The aim is to find the strain along [1-100] under uniaxial stress at which SiGe2Pb (R3m) has a density of 6.13 g/cm³, within 0.01 g/cm³. Each run is a PBEsol calculation in VASP 6.6.1. Runs are possible at -3, -2, -1 and 0 % only.

The search begins at 0 %, which gives 6.07 g/cm³. Stretching a crystal usually lowers its density. With the value too low, -1 % is the next setting, and it yields 6.10 g/cm³.

From the last two runs, a linear estimate gives roughly -2.0 %. The closest setting that can be used is -2 %. It yields 6.13 g/cm³. This is within the tolerance, and the search ends after three runs.